## Selection of a crystal with a given formation energy from crystals that contain zirconium

This page records a search among 8 crystals that contain zirconium for a formation energy of -2.4240 eV/atom, within 0.0900 eV/atom. Each candidate is calculated in turn with PBE in VASP. For reference, mean nearest-neighbour distance is listed below for all candidates, taken from calculations made earlier.

| candidate | structure | mean nearest-neighbour distance (Å) |
|---|---|---|
| ZrW3Si8 | Amm2 | 2.548 |
| ZrTaSi2 | Cmmm | 2.645 |
| Zr3HfO8 | Amm2 | 2.074 |
| Ba2ZrRuO6 | C2/m | 2.190 |
| CaZrSeO2 | Amm2 | 2.371 |
| ZrHfTi2Si4Ge4 | C2 | 2.647 |
| ZrRuPBr | Pmm2 | 2.623 |
| Zr3Al | Cu3Au type | 3.098 |

Among crystals that contain zirconium, a larger mean nearest-neighbour distance has mostly been found together with a higher formation energy in earlier results. The choice of the next candidate was guided by this. ZrW3Si8 is calculated first, and its formation energy comes out as -0.1158 eV/atom. With the result above the target, Zr3HfO8 is calculated next, as its mean nearest-neighbour distance of 2.074 Å is smaller. This yields -3.4452 eV/atom. Fitting a straight line to the last two results gives a mean nearest-neighbour distance of about 2.219 Å. So Ba2ZrRuO6 is next, at 2.190 Å. Its result is -2.4146 eV/atom. With this, the sought crystal is found, and no further candidates were calculated.